Matching the volume per atom of TaNb2AsP2 (Cm) to a goal through the strain along [100] under uniaxial stress

The question here is at which strain along [100] under uniaxial stress the volume per atom of TaNb2AsP2 (Cm) reaches 16.44 Å³, within 0.01 Å³. We answer it with PBE calculations in VASP. The available settings are limited to -1, 0, +1 and +2 %.

Our first try is at +2 %, which gives 16.66 Å³. Our current value is too high, and stretching a crystal usually gives it more volume. The search therefore moves to +1 %, which gives 16.59 Å³. A linear estimate from the last two runs points to about -1.1 %. The nearest setting we can use is -1 %, and it gives 16.43 Å³. The result falls within the tolerance, so the search is finished after three runs.